At which biaxial strain in the (001) plane does the strain normal to the plane of K2Te (antifluorite) come to 0.90 %, within 0.20 %? We answer this with PBEsol calculations in Quantum ESPRESSO 7.5. Calculations can be run at -2, -1, +1 and +2 % and at no other settings.

Starting at +1 % gives -0.81 %.

It is known that a crystal that is stretched in a plane usually gets thinner across it. With the value too low, the next setting is -1 %, and it gives 0.80 %. That lies within tolerance of the target of 0.90 %. The search ends after two runs.